Out of 9 crystals that contain zinc, which one has a Grüneisen parameter of 0.57 (within 0.02)? To find out, we calculated the Grüneisen parameter for the candidates one after the other, using PET-OMAD-S in UPET. We start from the shear moduli of the candidates, which were calculated before:

```
candidate           shear modulus (GPa)
MgZn3O4 (Pm-3m)                   86.34
Cu2ZnSnSe4 (I-42m)                24.07
ZnSnP2 (I-42d)                    35.94
ZnBe3Se4 (P-43m)                  43.67
Zn2CdSe3 (I-4m2)                  22.59
Zn4Te3O (P-43m)                   28.25
ZnCd3Te4 (P-4m2)                  15.62
ZnCd2HgTe4 (P-4m2)                15.09
Zn2TeSe (P-4m2)                   25.42
```

Our choice was guided by earlier results for crystals that contain zinc, where those with a higher shear modulus mostly also have a larger Grüneisen parameter.

1. For MgZn3O4, our first candidate, we get a Grüneisen parameter of 2.37.
2. The value is above the target, so we picked ZnCd3Te4, which has a lower shear modulus (15.62 GPa). Its result is 0.58.

This crystal fits the target of 0.57, and the search ends after two runs.